### Finding the biaxial strain in the (001) plane that gives a target band gap for Si2GeO6 (C2)

Calculations with HSE06@PBE in GPAW were used to find the biaxial strain in the (001) plane at which the band gap of Si2GeO6 (C2) is 6.65 eV, within 0.01 eV. Before these calculations, all crystal structures were relaxed with PBEsol. There are no runs outside 0, +1, +2 and +3 %, so intermediate settings cannot be checked.

At 0 % the result is 6.69 eV.
Too high at the extreme setting means the remaining settings are all on one side. The next run uses +1 % and returns 6.65 eV.
Within tolerance. The answer is +1 %, with 6.65 eV (two runs in total).